For GaCuS2 (I-42d), we search for the biaxial strain in the (100) plane at which the volume per atom equals 18.95 Å³ within 0.03 Å³. All runs use r2SCAN in VASP 6.6.1. The set of possible settings consists of -1.2, 0, +1.2 and +2.4 % and nothing in between.

A first run at 0 % returns 18.59 Å³.

The current result is too low. We use the fact that stretching a crystal usually gives it more volume and choose +2.4 % as the next setting. This run gives 18.94 Å³. With this run the target 18.95 Å³ is met within the tolerance. The search is complete after two runs.